Dependence of the mean nearest-neighbour distance of ZrTiSe4 (P2/m) on biaxial strain in the (001) plane

For ZrTiSe4 (P2/m), the biaxial strain in the (001) plane is varied until the mean nearest-neighbour distance is within 0.001 Å of 2.585 Å. All runs use r2SCAN+D3(BJ) in GPAW. The permitted settings are -3, -2, -1 and 0 %. No other values can be requested.

The search starts at 0 %, which gives 2.589 Å. Value so far: too high. Physically, stretching a crystal usually moves its atoms apart. The search therefore moves to -2 %, with the result 2.580 Å.

From the last two points, a straight line predicts the target at about -0.9 %. Running at -1 %, the nearest available value, gives 2.585 Å. This value meets the target within the tolerance, and the search is finished after three runs.